Screening crystals that contain oxygen for a target band gap

This entry searches 11 crystals that contain oxygen for a band gap of 1.37 eV within 0.20 eV, calculating one candidate at a time by PBEsol+D3(BJ) in GPAW 26.7.0.

Earlier calculations give the following values of formation energy for the candidates.

| candidate | structure | formation energy (eV/atom) |
|---|---|---|
| MgSnO2 | I4mm | −1.9165 |
| Al2GaInO6 | R3 | −2.4500 |
| SiO2 | Fd-3m | −2.7366 |
| AlHO2 | Pmmn | −2.3409 |
| ZnSnO2 | I4mm | −1.3591 |
| SnO2 | Fd-3m | −1.2070 |
| AlHO2 | Pnma | −2.4181 |
| KGaTeO | Pmm2 | −1.0392 |
| KBa2BrO6 | Fm-3m | −1.5477 |
| CdSnO2 | I4mm | −1.2411 |
| AlInO3 | R3c | −2.3749 |

Earlier results for crystals that contain oxygen show that those with a higher formation energy mostly have a smaller band gap, and I use this to guide the choice.

The first candidate is AlHO2 (Pnma), and its band gap comes out as 6.03 eV. Since the result lies above the target, I choose a candidate with a higher formation energy. It is KGaTeO (−1.0392 eV/atom), and the result is 0.00 eV. A straight line through the last two results puts the target at a formation energy of about −1.3525 eV/atom. Of the candidates left, ZnSnO2 comes nearest with −1.3591 eV/atom, and it gives 1.28 eV. The search is complete after three runs, since this is the crystal sought.